The density of NiF2 (rutile) and the biaxial strain in the (001) plane needed to reach a given value

Our aim is to find the biaxial strain in the (001) plane at which NiF2 (rutile) has a density of 5.039 g/cm³, within 0.010 g/cm³. To this end we carry out a series of PBEsol calculations in GPAW. The calculations, however, can be carried out only at -2.4, -1.2, 0, +1.2 and +2.4 %, so any answer has to come from among these settings.

At 0 %, the first calculation gives a value of 4.908 g/cm³. So far the result is too low. Physics tells us that stretching a crystal usually lowers its density, and following that hint we move to −2.4 %, where the value comes out at 5.036 g/cm³. This meets the target of 5.039 g/cm³ within the tolerance, which brings the search to an end.